The aim here is to find the biaxial strain in the (0001) plane at which ZrSiC2 (P3m1) has a mean nearest-neighbour distance of 1.9786 Å, to within 0.0007 Å. The runs were done with PBEsol in VASP. Bear in mind that we can only look at -2, -1, 0, +1 and +2 %, since those are the settings for which runs can be done here.

At −1 %, the starting point, the result is 1.9766 Å. The value so far is too low. Since stretching a crystal usually moves its atoms apart, the next setting to try is +1 %, which gives 1.9835 Å.

From the last two runs, a linear estimate places the target at about −0.4 %. At 0 %, the closest available setting, the result is 1.9801 Å. No setting reaches the target within the tolerance. The target of 1.9786 Å lies between the results for −1 % and 0 %, which are neighbours, but neither is close enough. The nearer one is 0 %, with 1.9801 Å. A straight line between the two results would hit the target at about −0.4 %.